The target is a Young's modulus of 327.9 GPa, with a tolerance of 10.0 GPa. The candidates are 14 crystals that contain titanium. The Young's modulus comes from PET-MAD-S 1.6 calculations in UPET, one crystal at a time.

The formation energies of the candidates come from earlier calculations. They are as follows.

```
candidate,structure,formation energy (eV/atom)
TiTaCN,Cm,-1.27
TiIrSi2,P2_1/m,-0.64
Zr5TiN6,C2/m,-1.95
TiNbB2,P4/mmm,-0.53
ZrHfTiN3,P2/m,-1.94
TiZnBr6,R-3,-1.25
La2TiS2N2,P-6m2,-1.51
Ti2TaVSi8,C222,-0.49
TiCu4W3,I4mm,0.22
ZrHfTiRuN4,P2/m,-1.37
HfTi2Nb2N5,R-3m,-1.64
La2TiMoN4,P-6m2,-1.17
ZrTi2N3,Immm,-1.93
Ti3W2Si3,P6_3/mcm,-0.63
```

Earlier data on crystals that contain titanium link the formation energy to the Young's modulus. A higher formation energy there mostly means a lower Young's modulus. This directs the search.

The first run is for TiNbB2. Its Young's modulus is 313.9 GPa. The result is below the target. The next candidate should have a lower formation energy. Ti3W2Si3, at -0.63 eV/atom, gives 260.9 GPa. The result for Ti3W2Si3 moved away from the target, against the rule of thumb. The formation energy is not all that counts. As the value was too low, La2TiMoN4 was taken next because of its lower formation energy of -1.17 eV/atom. A value of 270.5 GPa was obtained. This is too low. A crystal with a lower formation energy is next: La2TiS2N2, with -1.51 eV/atom. It gives 78.8 GPa. The run for La2TiS2N2 went the wrong way. The formation energy evidently does not settle the outcome by itself. Since the value was below the target, the search moved to a lower formation energy with Zr5TiN6, at -1.95 eV/atom, which gave 331.1 GPa. The crystal meets the target. No further candidates are needed.